### Which of the crystals of space group R3m has the wanted minimum optical phonon frequency?

Task: which of 8 crystals of space group R3m has a minimum optical phonon frequency of 20.7 cm⁻¹, within 2.0 cm⁻¹? We calculate the minimum optical phonon frequency with PET-OMat-S+D3(BJ) in UPET 0.3.1, one candidate at a time.

We already know the mean nearest-neighbour distance of every candidate from earlier calculations:

\begin{tabular}{lr}
\hline
candidate & mean nearest-neighbour distance (Å) \\
\hline
WS2 & 2.41 \\
GaInTeSe & 2.65 \\
LiInTe2 & 2.70 \\
CdPbTe2 & 2.89 \\
AlInP2 & 2.40 \\
Al2SbAs & 2.51 \\
Al2Ga2InP5 & 2.37 \\
Sb3AsTe4Se2 & 2.91 \\
\hline
\end{tabular}

For crystals of space group R3m, earlier results show that a larger mean nearest-neighbour distance mostly goes with a lower minimum optical phonon frequency. We use this to pick the next candidate. We start with Al2SbAs. Its minimum optical phonon frequency comes out as 53.0 cm⁻¹. This is too high. So we pick a crystal with a larger mean nearest-neighbour distance: GaInTeSe, with 2.65 Å. It gives 39.1 cm⁻¹. From the last two points, a straight line suggests a mean nearest-neighbour distance near 2.84 Å. We take CdPbTe2, which has 2.89 Å. The result is 19.2 cm⁻¹. So this crystal is the one we wanted. We stop.